**Screening crystals of space group Ccce by volume per atom**

Goal: a volume per atom of 28.1 Å³, within 0.4 Å³, among 10 crystals of space group Ccce. Candidates are calculated singly with PET-MAD-S 1.6 in UPET.

Known values of the mean atomic mass for the candidates are listed here.

```
candidate  mean atomic mass (u)
PtSn4                    133.98
PdPb4                    187.04
AuPb4                    205.15
In4Cu                    104.57
AuGe4                     97.50
Ag4Bi                    128.09
Cd4Au                    129.32
PdSn4                    116.25
AuSi4                     61.86
AuSn4                    134.36
```

The choice of candidate rests on a trend from earlier results for crystals of space group Ccce. Those with a higher mean atomic mass mostly show a larger volume per atom. The calculation for AuPb4, the first candidate, gives 29.6 Å³. Above the target: the next choice is PdPb4, with a lower mean atomic mass of 187.04 u, giving 28.0 Å³. This crystal is the one sought, and the search ends.